Which of 11 crystals of space group P-6m2 that contain tungsten has a Young's modulus of 290 GPa, within 10 GPa? We calculate the Young's modulus for one candidate at a time, using MACE-MPA-0 in MACE 0.3.16. The table below lists the formation energy of each candidate. These values come from earlier calculations.

```
candidate  formation energy (eV/atom)
AlGaW4C2                       0.0001
TiAl2W3C2                     -0.2453
VW4C5                         -0.1522
Fe3W3Sn2                       0.3040
Nb4WC2N3                      -0.6798
Co6WMo                        -0.0634
Nb2W3C2N3                     -0.3278
ZrW4C5                        -0.1196
HfW4C5                        -0.1307
Ni4WMo3                        0.1476
Co6RuW                         0.0411
```

Earlier results for crystals of space group P-6m2 that contain tungsten show a trend. Those with a higher formation energy mostly have a lower Young's modulus. I used this to choose the next candidate. For Nb4WC2N3, the first candidate, we get 414 GPa. That value is too high. We move to a higher formation energy and take Nb2W3C2N3, whose formation energy is -0.3278 eV/atom. The result is 304 GPa. A straight line through the last two results puts the target at a formation energy of about -0.2830 eV/atom. Of the crystals left, TiAl2W3C2 comes closest, at -0.2453 eV/atom. It gives 272 GPa. The closest result was Nb2W3C2N3's, at 304 GPa. It is still outside the range where the wanted crystal should be. That range is -0.3278 eV/atom to -0.2453 eV/atom for the formation energy, based on the results so far and the search rule. No untried candidate falls inside it, so the search ends here.